The task is to find the pressure that brings the entropy at 298 K of LiCl (rock salt) to 24.09 J/(K·mol of atoms), within 0.30 J/(K·mol of atoms). Each run uses PET-OMAD-S in UPET 0.3.1. Only the settings 0, 2.5, 5 and 7.5 GPa are available for this search.

The first run, at 0 GPa, gives 29.11 J/(K·mol of atoms). The first result, from a setting at the end of the range, lies above the target. The remaining settings all lie on one side, and the search picks 5 GPa from them. This run returns 25.18 J/(K·mol of atoms). By a linear estimate from the last two runs, the target lies at about 6.4 GPa. At the nearest setting, 7.5 GPa, the result is 23.94 J/(K·mol of atoms). This lies within the tolerance, so the search stops here.